### Adjustment of the volume per atom of InAs (wurtzite) through the biaxial strain in the (0001) plane

The question addressed here is which biaxial strain in the (0001) plane yields a volume per atom of 30.30 Å³ for InAs (wurtzite), within 0.07 Å³. It is answered by SevenNet-0 calculations in SevenNet 0.13.0. The settings accessible to the calculations are restricted to -2, -1, 0, +1 and +2 %.

At 0 %, a value of 29.63 Å³ is obtained. The last value was found to be too low. This points to the side of +1 %, because stretching a crystal usually gives it more volume, and a value of 29.98 Å³ was obtained with that setting. A linear estimate from the last two runs places the target at about +1.9 %. The calculation is therefore performed at +2 %, the closest available setting, and yields 30.32 Å³. The target value, 30.30 Å³, is thus reached within the tolerance, and the search was stopped.

The calculations discussed in this section are collected below, listed in the order in which they were made.

| strain (%) | volume per atom (Å³) |
|---|---|
| 0 | 29.63 |
| 1 | 29.98 |
| 2 | 30.32 |